Screening crystals of space group R-3m that contain chlorine for a given maximum zone-centre phonon frequency without LO shift

Among 13 crystals of space group R-3m that contain chlorine, we look for a maximum zone-centre phonon frequency without LO shift of 326 cm⁻¹, within 10 cm⁻¹. The maximum zone-centre phonon frequency without LO shift of each candidate is calculated in turn, with PBEsol in VASP.

For every candidate we already know the mean atomic mass, as the following table shows.

```
candidate	mean atomic mass (u)
BaHgCl2F2	74.47
Ca2AsCl	47.63
CsLaCl4	68.94
Li2HCl	12.58
InAgCl2	73.40
CsICl2	82.68
Ba2SbCl	107.97
Ba2NCl	81.03
Ba2PCl	85.27
LiInCl4	43.93
Ba2AsCl	96.26
CuAgCl2	60.58
Ca2NCl	32.40
```

The search is guided by a trend seen in earlier results for crystals of space group R-3m that contain chlorine, where a higher mean atomic mass mostly goes with a lower maximum zone-centre phonon frequency without LO shift.

The search starts at Ca2NCl, and the maximum zone-centre phonon frequency without LO shift we obtain is 431 cm⁻¹.

Since we are above the target, we move to a higher mean atomic mass. The candidate is Ca2AsCl (47.63 u), and it gives 237 cm⁻¹.

A linear estimate from the last two results points to a mean atomic mass near 40.64 u. The closest remaining candidate is LiInCl4 (43.93 u), which gives 332 cm⁻¹.

So this crystal fits the target within the tolerance, and we stop here.